Biaxial strain in the (001) plane as a control parameter for the density of Nb2Se3 (P2_1/m)

At which biaxial strain in the (001) plane does the density of Nb2Se3 (P2_1/m) reach 6.95 g/cm³, within 0.01 g/cm³? This section answers the question with PBE calculations in VASP. Calculations are available only at -1.5, -1, -0.5 and 0 %.

The first run, at 0 %, gives 6.83 g/cm³.

It is known that stretching a crystal usually lowers its density. Given a result that is too low, the search continued with -0.5 %, which gave 6.87 g/cm³.

A straight line through the previous two results crosses the target at about -1.50 %. Taking the nearest available setting, -1.5 %, yields 6.96 g/cm³.

This lies within the tolerance, and the search ends after three runs.

The following table summarises every run discussed above, listed in the order of execution.

```
strain (%)  density (g/cm³)
0                      6.83
-0.5                   6.87
-1.5                   6.96
```